**Tuning the minimum optical phonon frequency of LuH2 (fluorite) through the biaxial strain in the (001) plane**

The task is to find the biaxial strain in the (001) plane at which LuH2 (fluorite) has a minimum optical phonon frequency of 973.6 cm⁻¹. A deviation of 2.0 cm⁻¹ is allowed. Each run uses PBEsol in the unnamed plane-wave code. The calculations can be done only at 0, +0.75, +1.5 and +2.25 %.

A first run at +2.25 % gives 961.7 cm⁻¹. The first run was made at an extreme setting. Its result was too low. That leaves only the settings on one side. The next choice is +0.75 %, which gives 986.0 cm⁻¹. A straight line through the last two runs reaches the target at about +1.52 %. The nearest available setting is +1.5 %. It gives 974.0 cm⁻¹. The value lies within the tolerance. We stop after three runs.